# Screening crystals that contain indium for a target band gap

This section searches 10 crystals that contain indium for one with a band gap of 2.5 eV, within 0.1 eV, calculating one candidate at a time with PBE0@PBE in GPAW 26.7.0. Geometries come from an earlier relaxation with PBEsol. The following table lists the known mean atomic mass of every candidate.

| candidate | mean atomic mass (u) |
|---|---|
| AlIn3P4 (Amm2) | 61.92 |
| Y3Al3In2N8 (Cm) | 43.09 |
| InPS4 (I-4) | 45.67 |
| Al2InAsP2 (Imm2) | 50.94 |
| AlInB2N4 (P3m1) | 27.43 |
| GaIn4P5 (Imm2) | 68.39 |
| Al2InSb2As (I-4m2) | 81.20 |
| Al3Ga2InN6 (P3m1) | 34.94 |
| AlGaIn4As4P2 (P1) | 76.47 |
| AlInP2 (P-4m2) | 50.94 |

Since earlier results for crystals that contain indium show a smaller band gap mostly where the mean atomic mass is higher, the candidates are chosen with this in mind.

1. First comes AlGaIn4As4P2, whose band gap comes out as 1.8 eV.
2. Since the result is too low, the next candidate has a lower mean atomic mass. AlIn3P4, with 61.92 u, gives 2.6 eV.

This is the crystal that was looked for, and the search ends here.